Search for the biaxial strain in the (010) plane that brings the density of In5As3P2 (Imm2) to 5.157 g/cm³, within 0.010 g/cm³, using r2SCAN calculations in the unnamed plane-wave code. Possible settings for the runs: -1, 0, +1 and +2 % only.

Run 1, at -1 %, gives 5.292 g/cm³. As the value is too high and stretching a crystal usually lowers its density, the search moves to +1 %. This gives 5.155 g/cm³. This is close enough to 5.157 g/cm³, so the search ends here, after two runs. For exactly 5.157 g/cm³, interpolation between the runs gives a setting of about +0.97 %.